## Finding the share of Mo replaced by Sr that gives Mo (bcc) a chosen lattice parameter a

The lattice parameter a of Mo (bcc) is to be brought to 3.170 Å, within 0.002 Å, by a suitable choice of share of Mo replaced by Sr. The calculations use HSE06 in the unnamed plane-wave code. Calculations can be run only at the settings 0, 1.85, 3.12 and 6.25 %, so the answer has to be taken from among these values.

At 0 %, the first run yields 3.136 Å.
The search began at the edge of the available settings, where the result came out too low. This leaves one direction open, and the run with 3.12 % gives 3.155 Å.
Drawing a straight line through the two latest points puts the target at roughly 5.6 %. At 6.25 %, the nearest available setting, the result is 3.169 Å.
This meets the target of 3.170 Å within the tolerance, and no further runs are needed.